### A search among crystals that contain hafnium for a chosen band gap

Which of 12 crystals that contain hafnium has a band gap of 1.35 eV, within 0.10 eV? To find out, I calculated the band gap of the candidates one at a time with r2SCAN in GPAW 26.7.0. The crystal structures had been relaxed beforehand with PBE+D3(BJ).

The mean atomic mass is already known for every candidate and is listed below:

| candidate | mean atomic mass (u) |
|---|---|
| HfTe2 (CdI2 type) | 144.56 |
| HfSnS4 (P3m1) | 70.91 |
| HfTi4Se10 (P-3m1) | 77.31 |
| ZrHfBr8 (P2) | 90.89 |
| ZrHf2Se5S (P3m1) | 97.24 |
| HfSnP2I2 (Pm) | 102.16 |
| HfSeS (C2/m) | 96.51 |
| Hf5Se8S2 (P-3m1) | 105.89 |
| ZrHfBr2Cl6 (P1) | 64.22 |
| ZrHfBr6Cl2 (P1) | 82.00 |
| Hf2TeS3 (P3m1) | 96.79 |
| HfTeSe (P-3m1) | 128.35 |

In earlier results for crystals that contain hafnium, the mean atomic masses and band gaps mostly move in opposite directions, a higher mean atomic mass going with a smaller band gap. I used this when choosing among the candidates. The first candidate was Hf2TeS3, for which the band gap came out as 0.00 eV. This value is too low. A lower mean atomic mass was called for, so I chose HfTi4Se10, at 77.31 u, which gave 0.00 eV. That is too low, so I took a crystal with a lower mean atomic mass next: ZrHfBr2Cl6, with a mean atomic mass of 64.22 u. It gave 3.57 eV. From a linear estimate through the last two results, a mean atomic mass of about 72.36 u would be needed. The nearest candidate left was HfSnS4, at 70.91 u, giving 1.35 eV. That result identifies the crystal I was looking for, and no further candidates were examined.